The aim is to find the biaxial strain in the (010) plane at which Ag2AuSn (Pmm2) has a volume per atom of 19.101 Å³, to within 0.030 Å³. I use PBEsol in SIESTA 5.4.2. The settings I can compute are limited to -1.6, -0.8, 0, +0.8 and +1.6 %.

The first run, at 0 %, gives 18.805 Å³.

My current result is too low, and stretching a crystal usually gives it more volume. I therefore chose +1.6 % and obtained 19.112 Å³. This result lies within the tolerance of the target, and I stop after two runs.